Which thickness of a film with (001) faces brings the mean nearest-neighbour distance of Pd (fcc) to 2.7220 Å, within 0.0003 Å? The answer is sought with PBEsol in Quantum ESPRESSO. Calculations are available only at the following settings: 3.9, 5.8, 7.7 and 9.7 Å.

At 5.8 Å, the result is 2.7212 Å.

The result falls short of the target. A second run at 9.7 Å, needed to find the direction, yields 2.7266 Å.

The runs at 5.8 Å and 9.7 Å lie on either side of the target. At 7.7 Å, in between, we obtain 2.7219 Å.

The result is close enough to the target of 2.7220 Å, and the search stops here.

All runs from this section are collected in the following table in the order they were carried out.

\begin{tabular}{lr}
\hline
thickness (Å) & mean nearest-neighbour distance (Å) \\
\hline
5.8 & 2.7212 \\
9.7 & 2.7266 \\
7.7 & 2.7219 \\
\hline
\end{tabular}